Pressure as a handle on the lattice parameter a of PdTe (NiAs type)

Using PET-OMAD-S in UPET, we vary the pressure for PdTe (NiAs type) until its lattice parameter a comes to 4.1626 Å, within 0.0020 Å. The set of possible settings is limited to 0, 1, 2 and 3 GPa.

Our first run is at 0 GPa. It yields 4.1745 Å. Because pressure usually shortens the lattice parameters, a value that is too high calls for 1 GPa next. This run gives 4.1615 Å. This result is close enough to 4.1626 Å, so we stop here. An interpolation between the runs puts the exact value of 4.1626 Å at about 0.92 GPa.